For RbPbI2Br (P4/mmm), we vary the pressure until the minimum direct gap matches 0.989 eV within 0.020 eV. All runs use PBE in ABINIT. The available settings are limited to 0, 1, 2 and 3 GPa.

At 2 GPa, the first calculation yields 1.145 eV. The result lies above the target, so we probe 3 GPa to see which way the value moves. This run gives 0.991 eV. This value is within the tolerance, which ends the search.